# Searching films with (11-20) faces for a chosen surface energy

The goal was to find, among 11 films with (11-20) faces, a crystal with a surface energy of 0.660 J/m², give or take 0.080 J/m². Candidates were calculated one by one with PBE in CP2K. Below are the candidates together with their mean nearest-neighbour distance, as found in earlier calculations.

```
candidate       crystal structure   film  mean nearest-neighbour distance (Å)
Cd2AsCl(11-20)               P3m1  4.5 Å                                2.569
ScCuS2(11-20)                P3m1  7.4 Å                                2.320
Pb2PF(11-20)                 R-3m  4.2 Å                                2.480
LaCuO2(11-20)                R-3m  3.9 Å                                1.923
GaInAsP(11-20)               P3m1  6.1 Å                                2.467
BN(11-20)                wurtzite  6.4 Å                                1.498
Ga2SbAs(11-20)                R3m  4.2 Å                                2.509
CaSiGe(11-20)                 R3m  7.8 Å                                2.612
TaNbC(11-20)                 P3m1  6.2 Å                                2.113
RhGe(11-20)              wurtzite  3.7 Å                                2.477
Al2AsP(11-20)                 R3m  3.9 Å                                2.340
```

Earlier results for films with (11-20) faces showed that those with a larger mean nearest-neighbour distance mostly had a lower surface energy, and this guided the choice.

First came Ga2SbAs(11-20), and its surface energy turned out to be 0.356 J/m². The value was too low, pointing to a smaller mean nearest-neighbour distance. The next candidate, Al2AsP(11-20) with 2.340 Å, gave 0.644 J/m². With that result, the search had found its crystal after two runs.